We searched for the pressure that brings the volume per atom of Co4AsC2Cl (P-6m2) to 10.843 Å³ within 0.030 Å³, using PET-OMat-S in UPET. No setting other than 0, 2, 4 and 8 GPa can be run.

The run at 0 GPa comes first and gives 11.096 Å³. With the value too high and given that pressure lowers the volume per atom, the search continues at 2 GPa: 10.930 Å³. Still short of the target after the last step, we go further to 4 GPa, which yields 10.778 Å³. Neither 2 GPa nor 4 GPa, which are neighbours among the available settings, gives a result within tolerance, although 10.843 Å³ lies between the two. The nearest result is 10.778 Å³, from 4 GPa. Interpolating linearly gives about 3.1 GPa.

In order of execution, the runs were as follows.

```
pressure (GPa),volume per atom (Å³)
0,11.096
2,10.930
4,10.778
```